# Finding the strain along [001] under uniaxial stress at which Al3Ga3Au2Ir2 (Pm) reaches a given transverse strain

In this exercise, the strain along [001] under uniaxial stress is varied until the transverse strain of Al3Ga3Au2Ir2 (Pm) equals -0.3 % within 0.1 %. The values are calculated with LDA using VASP. Calculations are available only at the following settings: -1.6, -0.8, +0.8 and +1.6 %.

A first calculation at +1.6 % gives a value of -0.5 %. We know from physics that a crystal that is stretched in one direction usually shrinks across it. With the present value too low, the appropriate next setting is +0.8 %, and the calculation there gives -0.2 %.

The result is within the tolerance, so the target of -0.3 % is met and no further runs are needed. For reference, interpolation between the runs gives about +1.067 % as the setting for exactly -0.3 %.